Task: find the strain along [1-100] under uniaxial stress at which GaAlN2 (R3m) has a phonon-limited electron mobility at 300 K along the stress of 1366.5 cm²/(V s) ± 7.0 cm²/(V s), using PBEsol in Quantum ESPRESSO. The mobility also draws on other calculations: HSE06 bands from VASP, and GGA electron–phonon couplings from Quantum ESPRESSO. The available settings are -1, -0.5, 0, +0.5 and +1 %, and no others.

The first run, at 0 %, gives 1306.0 cm²/(V s).

That is too low, and one run does not show which way to go, so a second run follows at +1 %: 1385.3 cm²/(V s).

The results at 0 % and +1 % lie on either side of the target. The intermediate setting +0.5 % gives 1349.7 cm²/(V s).

The target 1366.5 cm²/(V s) is bracketed by the neighbouring settings +0.5 % and +1 %, but neither result is close enough, so the search stops without a hit. +0.5 % is closest at 1349.7 cm²/(V s). Interpolating linearly yields about +0.74 %.